Here we search 11 crystals that contain vanadium for a linear thermal expansion coefficient at 300 K of 8.59 ×10⁻⁶/K. The tolerance is 0.20 ×10⁻⁶/K. We calculate one candidate after the other with PET-OMAD-S in UPET 0.3.1.

The table below lists the formation energy for every candidate, taken from earlier calculations.

```
candidate        formation energy (eV/atom)
TaVN2 (P-6m2)                        −1.327
Ti2VB6 (R-3m)                        −1.018
V2In (I4/mmm)                         0.046
Nb2VB6 (R-3m)                        −0.759
Ta2VB6 (R-3m)                        −0.730
V3Sn (Pm-3n)                         −0.108
VP (NiAs type)                       −0.917
Ti2VC3 (I4/mmm)                      −0.807
V3Si (Pm-3n)                         −0.520
V3Ge (Pm-3n)                         −0.382
V3Pt (Pm-3n)                         −0.453
```

Earlier results give us a rule of thumb for crystals that contain vanadium. When the formation energy is higher, the linear thermal expansion coefficient at 300 K is mostly larger too. This guides which candidate we try.

The first candidate is Ti2VB6. Its linear thermal expansion coefficient at 300 K comes out as 5.14 ×10⁻⁶/K. This is too low, so we go to a crystal with a higher formation energy. That is V3Sn, with −0.108 eV/atom. Its result is 10.11 ×10⁻⁶/K. The linear estimate from the last two results is a formation energy of about −0.386 eV/atom. V3Ge, at −0.382 eV/atom, is the nearest one left. Its result is 10.24 ×10⁻⁶/K. V3Ge moved us away from the target. The formation energy alone does not decide the result. The search continues. We are above the target. So we look for a lower formation energy. Nb2VB6, at −0.759 eV/atom, gives 6.07 ×10⁻⁶/K. Draw a straight line through the last two results. It reaches the target near a formation energy of −0.531 eV/atom. The closest remaining candidate is V3Si (−0.520 eV/atom), and it gives 8.45 ×10⁻⁶/K. That is close enough to 8.59 ×10⁻⁶/K. This crystal is the one we wanted.